Our aim is to find the thickness of a film with (10-10) faces at which Ru (hcp) has a mean nearest-neighbour distance of 2.6169 Å, within 0.0010 Å. To this end we carry out a series of PET-OMat-S calculations in UPET 0.3.1. We should keep in mind that runs are possible only at 7.1, 9.4, 11.8 and 14.1 Å.

The first run, at 11.8 Å, gives 2.6344 Å. That lies above the target. With only one run we do not yet know which way to move, so we add a run at 14.1 Å, which yields 2.6395 Å.

The last step went the wrong way, so we turn to the other side, to 9.4 Å. It gives 2.6323 Å. That step moved the right way yet fell short, so the next run is at 7.1 Å, further along, and it yields 2.6171 Å. Since this is within the tolerance of the target, the search ends at this point.